The aim here is to find the biaxial strain in the (0001) plane at which AlBPN (P3m1) attains a basal-plane lattice thermal conductivity at 300 K of 165.38 W/(m K), to within 4.00 W/(m K). The basal-plane lattice thermal conductivity at 300 K is computed with PET-MAD-S 1.6 in UPET. No settings other than 0, +0.8, +1.6 and +2.4 % were considered in the runs.

The search opens with a run at 0 %, which gives 225.48 W/(m K). A value that is too high at the very end of the range leaves only one direction open. The search accordingly moves to +0.8 %, where the result is 202.92 W/(m K).

From a linear estimate based on the last two runs, the target should lie near +2.13 %. A run at the nearest available setting, +2.4 %, gives 157.57 W/(m K). With the target between the values at +0.8 % and +2.4 %, a run at the intermediate setting +1.6 % follows. It yields 179.49 W/(m K). It is not possible to reach 165.38 W/(m K) within the tolerance with the available settings. The two neighbouring settings +1.6 % and +2.4 % give results on either side of it, the closer being +2.4 % at 157.57 W/(m K). Taking a straight line between them, the target would correspond to about +2.11 %.